## Finding the pressure that gives KLaZr2O6 (I-42m) a target lattice parameter a

We want the lattice parameter a of KLaZr2O6 (I-42m) to come to 5.6487 Å, give or take 0.0030 Å, and we look for the pressure that does this. Each run is a PBEsol+D3(BJ) calculation in the unnamed code. Only 0, 1.5, 3 and 4.5 GPa can be chosen as settings for a run.

At 3 GPa, the starting point, the result is 5.6315 Å. The current value is too low, and since pressure usually shortens the lattice parameters, we choose 1.5 GPa for the next run. It yields 5.6496 Å. Since this lies within the tolerance, we stop here. An interpolation between the runs puts exactly 5.6487 Å at roughly 1.57 GPa.